The task is to find, among 9 crystals of space group Pbam, a crystal with a formation energy of −0.7940 eV/atom to within 0.0900 eV/atom. Each candidate is calculated in turn with r2SCAN in VASP 6.6.1. For each candidate, the mean nearest-neighbour distance has already been calculated, and these values are collected in the following table.

| candidate | mean nearest-neighbour distance (Å) |
|---|---|
| Ca2GeO4 | 2.0310 |
| Ca5Ga2As6 | 2.6869 |
| Zn2SnO4 | 1.9569 |
| Nb2O5 | 1.8478 |
| Ca2HfO4 | 2.1593 |
| Nb2Se5 | 2.4220 |
| Ca2SnO4 | 2.1590 |
| Nb2S5 | 2.2856 |
| Nb2Pd3Te8 | 2.6551 |

For crystals of space group Pbam, earlier results indicate that the formation energy is mostly higher where the mean nearest-neighbour distance is larger, and the search made use of this.

Starting with Ca2GeO4, the calculated formation energy is −2.7080 eV/atom. This is too low, so a crystal with a larger mean nearest-neighbour distance comes next: Nb2Pd3Te8, whose mean nearest-neighbour distance is 2.6551 Å. It gives −0.4908 eV/atom. Since the result lies above the target, we turn to a crystal with a smaller mean nearest-neighbour distance, namely Nb2S5 (2.2856 Å), which yields −0.7935 eV/atom. The search thus ends with this crystal as the one that was sought.